**Setting the mean nearest-neighbour distance of Fe2S3 (R-3c) by way of the strain along [0001] under uniaxial stress**

At which strain along [0001] under uniaxial stress does the mean nearest-neighbour distance of Fe2S3 (R-3c) reach 2.2428 Å, within 0.0006 Å? Calculations with PBE in SIESTA should answer this. The choice is limited to -3, -1.5, 0, +1.5 and +3 %. Settings in between can't be run.

A first run at 0 % comes out at 2.2481 Å. So far the result is too high. We know that stretching a crystal usually moves its atoms apart. That points to -1.5 %, which gives 2.2449 Å.

A straight line through the last two runs reaches the target at about -2.5 %. The nearest available setting is -3 %, which gives 2.2425 Å. That matches 2.2428 Å within the tolerance, so no more runs are needed.